Task: among 10 films with (001) faces, find one with an ionisation energy of 5.961 eV, within 0.090 eV. Each candidate is calculated in turn with PBE in CP2K 2026.2.

Earlier calculations give the mean nearest-neighbour distance of each candidate. The table lists them.

| candidate | crystal structure | film | mean nearest-neighbour distance (Å) |
|---|---|---|---|
| ZrHfO4(001) | P2_1/c | 5.4 Å | 1.96 |
| CaWO4(001) | I4_1/a | 8.6 Å | 1.90 |
| TaNO(001) | P2_1/c | 7.7 Å | 1.94 |
| ZnO(001) | rock salt | 10.7 Å | 2.16 |
| RbF(001) | rock salt | 5.7 Å | 2.76 |
| Ba2PbO4(001) | I4/mmm | 13.4 Å | 2.36 |
| Co2SbAsS2(001) | P2_1 | 17.2 Å | 2.31 |
| Pb3Se2S(001) | Immm | 13.0 Å | 2.87 |
| Ti3Se2O4(001) | – | 7 Å, Se at the surface | 2.05 |
| HfO2(001) | rutile | 6.4 Å | 1.93 |

For films with (001) faces, those with a larger mean nearest-neighbour distance mostly have a lower ionisation energy. This guides the choice.

Start with Co2SbAsS2(001). The result is 4.847 eV. Below the target. The next candidate, ZrHfO4(001), has a smaller mean nearest-neighbour distance of 1.96 Å. It gives 6.681 eV. From the last two results, a straight line points to a mean nearest-neighbour distance near 2.10 Å. Ti3Se2O4(001) is nearest among the rest, at 2.05 Å. It gives 5.983 eV. The result meets 5.961 eV. This is the crystal we sought, found after three runs.